We seek the biaxial strain in the (0001) plane at which YAl3 (P6_3/mmc) has a mean nearest-neighbour distance of 2.812 Å (tolerance 0.002 Å). The mean nearest-neighbour distance is calculated with PET-OMAD-S, using UPET 0.3.1. The runs are restricted to -3.6, -2.4, -1.2 and 0 %, and no other settings are available.

The first run, at −3.6 %, gives 2.790 Å. At present the value is too low. It is known that stretching a crystal usually moves its atoms apart, so the search moves to −1.2 %. This gives 2.813 Å. That is close enough to the target, so we stop here. By interpolation, the setting for exactly 2.812 Å is about −1.30 %.